## Tuning the effective electron mass of Sc3GaO6 (R3) by varying the biaxial strain in the (0001) plane

The task is to find the biaxial strain in the (0001) plane that gives Sc3GaO6 (R3) an effective electron mass of 1.94 mₑ within 0.01 mₑ. Each run is an r2SCAN+rVV10 calculation in VASP. The crystal structures were relaxed with r2SCAN beforehand, and these calculations use those geometries. Only -2, -1, 0, +1 and +2 % are available as settings for the runs.

A first calculation at 0 % returns 1.88 mₑ. The result lies below the target, so a second point is needed to find the direction. At +2 % the value is 2.02 mₑ. A straight line through the last two runs reaches the target at about +0.9 %. The nearest available setting is +1 %, which gives 1.94 mₑ. That meets the target of 1.94 mₑ: at +1 % the value is 1.94 mₑ, after three runs in total.

Below is each run in turn, in the same order as in the text above.

```
strain (%)	electron mass (mₑ)
0	1.88
2	2.02
1	1.94
```